Which of 13 crystals of three elements has a band gap of 2.3 eV, within 0.2 eV, is determined by calculating the band gap for one candidate at a time with DD-r2SCANH in the unnamed plane-wave code. The geometries used here were obtained from an earlier relaxation with r2SCAN+D3(BJ). For every candidate, the mean atomic mass is available in advance, as listed here.

\begin{tabular}{lrr}
\hline
candidate & structure & mean atomic mass (u) \\
\hline
GaInTe3 & Cmc2\_1 & 113.5 \\
HfTiS6 & Pm & 52.3 \\
H2Se6C7 & P-1 & 37.3 \\
GaInS3 & Cmc2\_1 & 56.1 \\
SiTeS & Ima2 & 62.6 \\
ZnH6C2 & P2\_1/c & 10.6 \\
H2C7S6 & P-1 & 18.6 \\
ZrTiS6 & Pm & 41.4 \\
MoSeS & P-3m1 & 69.0 \\
MoSeS & P-6m2 & 69.0 \\
H10C15O2 & P-1 & 8.2 \\
Bi2TeSe2 & C2/m & 140.7 \\
HfTiO6 & Pm & 40.3 \\
\hline
\end{tabular}

Earlier results for crystals of three elements show that those with a higher mean atomic mass mostly have a smaller band gap. For crystals of three elements, this is used to guide the choice. The first candidate is GaInS3, with a calculated band gap of 3.3 eV. As the last value lies above the target, MoSeS (P-3m1), with a higher mean atomic mass of 69.0 u, follows. It yields 0.9 eV. From a straight line through the two most recent points, a mean atomic mass of about 61.5 u is expected to meet the target. Among those left, SiTeS (62.6 u) is nearest, and its result is 2.3 eV. This result is close enough to 2.3 eV, and the crystal is taken as the one sought. In total, three runs were made.